### The search for a given band gap among crystals that contain lithium

This section searches 10 crystals that contain lithium for one whose band gap equals 1.0 eV, allowing a deviation of 0.2 eV. Each candidate is calculated separately in VASP with HSE06. The crystal structures used in these calculations had previously been relaxed with PBEsol.

The following table lists the known mean atomic mass of each candidate.

<table>
<tr><th>candidate</th><th>structure</th><th>mean atomic mass (u)</th></tr>
<tr><td>LiAgCl2</td><td>R3m</td><td>46.4</td></tr>
<tr><td>Li2AlInTe4</td><td>I-4</td><td>83.3</td></tr>
<tr><td>Ba6LiBiN2</td><td>P-6m2</td><td>106.8</td></tr>
<tr><td>LiCuS2</td><td>Pnnm</td><td>33.7</td></tr>
<tr><td>LiCrS2</td><td>C2/m</td><td>30.8</td></tr>
<tr><td>RbLiSe</td><td>P4/nmm</td><td>57.1</td></tr>
<tr><td>Li2Ta3MnO8</td><td>R3m</td><td>52.8</td></tr>
<tr><td>LiAlO2</td><td>P4_12_12</td><td>16.5</td></tr>
<tr><td>LiH</td><td>rock salt</td><td>4.0</td></tr>
<tr><td>Na3LiO2</td><td>R-3m</td><td>18.0</td></tr>
</table>

The choice of candidates draws on earlier results for crystals that contain lithium, which indicate that a higher mean atomic mass mostly goes together with a smaller band gap.

The first candidate is Li2Ta3MnO8, with a band gap of 0.0 eV.

To raise the result, a candidate with a lower mean atomic mass is selected, namely LiCuS2 (33.7 u). It yields 0.9 eV.

As this value is within the tolerance of the target, the search is concluded, and this crystal is the one sought.